# Which of the crystals of space group P4/mmm that contain oxygen reaches the wanted band gap

Which of 9 crystals of space group P4/mmm that contain oxygen has a band gap of 2.8 eV, within 0.1 eV? The band gap is calculated with MS2 in VASP 6.6.1, one candidate at a time. The table below gives the volume per atom of every candidate, taken from earlier calculations.

| candidate | volume per atom (Å³) |
|---|---|
| SrHf2PbO6 | 13.836 |
| BaSrHf2O6 | 14.068 |
| Sr2HfTiO6 | 12.897 |
| SrCaSn2O6 | 13.245 |
| Sr2TiSnO6 | 12.723 |
| TaAlPb2O6 | 12.161 |
| Sr2ZrTiO6 | 13.121 |
| SrCaHf2O6 | 13.622 |
| Hf2TiPb3O9 | 13.254 |

Previous results for crystals of space group P4/mmm that contain oxygen suggest a link: a larger volume per atom mostly comes with a larger band gap. The choice of candidates follows this.

TaAlPb2O6 is calculated first. The result is 1.5 eV. Since the value is too low, Sr2ZrTiO6 is chosen next for its larger volume per atom, 13.121 Å³. It gives 2.7 eV. This is the crystal the search was aiming for.